Target: a volume per atom of 16.13 Å³ for SiO2 (P6_3/mmc), within 0.04 Å³. The setting varied is biaxial strain in the (0001) plane, and the volume per atom is calculated with non-SCC DFTB using DFTB+. Runs are available only at -1, 0, +1 and +2 %.

A first calculation at -1 % returns 16.02 Å³. Current result: too low. It is known that stretching a crystal usually gives it more volume. That points to +1 %, which gives 16.41 Å³. Drawing a straight line through the last two results puts the target near -0.4 %. At 0 %, the nearest setting available, the result is 16.22 Å³. Since the results for -1 % and 0 % enclose the target of 16.13 Å³ and both lie outside the tolerance, no available setting works. Of the two, 0 % is closer, giving 16.22 Å³. A straight line between them meets the target near -0.5 %.